## Among crystals that contain iron, one crystal with the wanted maximum atomic spin moment

Here, 9 crystals that contain iron are candidates for a maximum atomic spin moment of 2.33 μB, with a tolerance of 0.10 μB. Their maximum atomic spin moments are calculated singly with revPBE, run in Quantum ESPRESSO, until one fits. All structures entered the calculations already relaxed, the relaxation having been done with PBE. The following table gives the density of states near the Fermi level for every candidate, taken from earlier calculations.

| candidate | DOS within 0.2 eV of the Fermi level (states/eV per atom) |
|---|---|
| La2FeBiO6 (P-6m2) | 0.28 |
| FeIrBi2O6 (P4mm) | 0.40 |
| Ba2TaFeO6 (P4/mmm) | 0.22 |
| CaNbFePbO6 (F-43m) | 0.56 |
| SrCaNbFeO6 (F-43m) | 0.42 |
| NbFePb2O6 (P4/mmm) | 0.24 |
| VFe2Sn (Heusler) | 1.06 |
| AlFe2B2 (Cmmm) | 0.38 |
| LaFeO3 (cubic perovskite) | 0.44 |

Earlier results for crystals that contain iron show that those with a higher density of states near the Fermi level mostly have a smaller maximum atomic spin moment, and this guides the choice among the candidates. The first candidate is La2FeBiO6, whose maximum atomic spin moment comes out as 3.21 μB. With the value above the target, CaNbFePbO6 is chosen for its higher density of states near the Fermi level of 0.56 states/eV per atom. Its result is 1.92 μB. Linear estimation gives a density of states near the Fermi level of about 0.47 states/eV per atom for the target. Among the candidates left, LaFeO3 lies nearest at 0.44 states/eV per atom, and its result is 2.68 μB. No crystal emerged from this search. According to the results and the rule that steered it, the crystal in question ought to have a density of states near the Fermi level of between 0.44 states/eV per atom and 0.56 states/eV per atom, but none of the candidates still untried lies there. The nearest value, 2.68 μB, belonged to LaFeO3.